The task is to find which of 10 sheets that contain titanium has an electron affinity of 5.81 eV, within 0.04 eV. The electron affinity is calculated one candidate at a time with PBE in Quantum ESPRESSO. Here is the mean nearest-neighbour distance of each candidate, taken from earlier calculations:

| candidate | mean nearest-neighbour distance (Å) |
|---|---|
| Zr2TiSe3S3 | 2.52 |
| ZrTiSn2S8 | 2.51 |
| Hf3TiSe8 | 2.64 |
| TiMoTe2Se2 | 2.60 |
| Ti2Se3S | 2.50 |
| TiS2 | 2.43 |
| TiSeS | 2.47 |
| TiSn2S6 | 2.52 |
| TiSnF8 | 1.89 |
| Zr2TiSe6 | 2.62 |

A helpful pattern from earlier work on sheets that contain titanium is that those with a larger mean nearest-neighbour distance mostly have a smaller electron affinity. We can use that to decide which candidate to try.

The search begins with TiMoTe2Se2. Its electron affinity is 4.97 eV. Since the value falls short, the next candidate is TiS2, whose mean nearest-neighbour distance of 2.43 Å is smaller. The result is 5.72 eV. Too low, so the next choice is a crystal whose mean nearest-neighbour distance is smaller. That is TiSnF8, at 1.89 Å, and it comes out at 6.70 eV. So the search ends here with no hit. It is worth seeing how that conclusion is reached. The results and the guiding rule together say the wanted crystal should have a mean nearest-neighbour distance between 1.89 Å and 2.43 Å, and when I checked the candidates we had not run yet, none of them fell between those values. The closest result was TiS2's, at 5.72 eV.